Target electron affinity for Zn2SeS (P3m1): search over thickness of a film with (11-20) faces

At which thickness of a film with (11-20) faces does the electron affinity of Zn2SeS (P3m1) reach 3.278 eV, within 0.030 eV? Calculations with PBE in the unnamed plane-wave code answer this. Each run must use one of the following settings: 4, 5.9, 7.9 and 9.9 Å.

The first run, at 5.9 Å, gives 3.654 eV.

The result lies above the target, and a single run gives no direction. The run at 4 Å gives 3.263 eV.

With this result inside the tolerance, the search for 3.278 eV is complete.